We now ask at which pressure the lattice parameter a of HfVO4 (P4/mmm) reaches 3.4869 Å, to within 0.0030 Å, and we answer this with calculations using CHGNet 0.3.0 in the chgnet package. Here the choice is limited: a run can be performed at 0, 3, 6, 9 and 12 GPa, and at no other setting.

The search opens with a run at 0 GPa, which gives 3.5023 Å. So far the result is too high. Physics tells us that pressure usually shortens the lattice parameters, and following that hint we move to 3 GPa, where the value comes out at 3.4861 Å. Since this is within the tolerance of the target, the search ends at this point. If we interpolate between the runs, the value of exactly 3.4869 Å corresponds to about 2.85 GPa.